The task is to find, among 10 crystals of space group R3m that contain nitrogen, one whose band gap is 0.94 eV to within 0.04 eV. Each candidate is calculated in turn with revPBE in SIESTA 5.4.2. These calculations start from structures that had already been relaxed with PBEsol.

For each candidate, the mean atomic mass is known in advance. It is listed here.

| candidate | mean atomic mass (u) |
|---|---|
| Ge2SnN4 | 45.71 |
| HfTiCN | 63.09 |
| ZrHfCN | 73.93 |
| HfGe2N4 | 54.25 |
| HfNbCN | 74.35 |
| Ti3NbCN3 | 36.32 |
| Ge2SiN4 | 32.77 |
| Sc2AlIn2N5 | 41.66 |
| HfMoCN | 75.11 |
| Sc2GaIn2N5 | 45.93 |

We can be guided by a trend seen before in crystals of space group R3m that contain nitrogen: those with a higher mean atomic mass mostly have a smaller band gap. A calculation for ZrHfCN comes first and yields 0.00 eV. The result is below the target. The next candidate should have a lower mean atomic mass, so we take HfGe2N4 (54.25 u) and obtain 1.03 eV. This is too high, so we turn to a crystal with a higher mean atomic mass: HfTiCN, with 63.09 u. It gives 0.00 eV. At this point the search stops without a match. From the results so far and the rule that guided the search, the crystal we want should have a mean atomic mass between 54.25 u and 63.09 u, yet none of the untried candidates falls in that range. The closest result came from HfGe2N4, with 1.03 eV.